My goal was a mean nearest-neighbour distance of 1.866 Å for VO2 (C2/m), within 0.001 Å, by adjusting the share of V replaced by Ti. I did the calculations in UPET at the PET-OMat-S level. Of all the settings, only 0, 25, 50, 75 and 100 % are open to me for runs.

I began with 75 %, which gave 1.860 Å.

The result fell short of the target. I needed a second point to find the direction, so I tried 50 %. That gave 1.854 Å.

A straight line through the last two runs reaches the target at about 100 %. The nearest setting I could use was 100 %, and it gave 1.866 Å.

This is close enough to 1.866 Å, and the search ended with that run.

For reference, this table lists every run from above in the order it was made.

```
share replaced (%)  mean nearest-neighbour distance (Å)
75                                                1.860
50                                                1.854
100                                               1.866
```